Finding the pressure at which MgPbSeS (R3m) has a desired volume per atom

Calculations with r2SCAN+rVV10 in the unnamed plane-wave code were used to locate the pressure at which the volume per atom of MgPbSeS (R3m) came to 27.1 Å³, within 0.1 Å³. Only the settings 0, 2, 4 and 6 GPa were available for the calculations.

The starting point was 4 GPa, with a result of 25.1 Å³. The result was too low, so the next setting was taken on the side indicated by the relation that pressure lowers the volume per atom. 0 GPa was then calculated, giving 27.1 Å³. The search concluded at 0 GPa, where the result of 27.1 Å³ met the target, after two runs.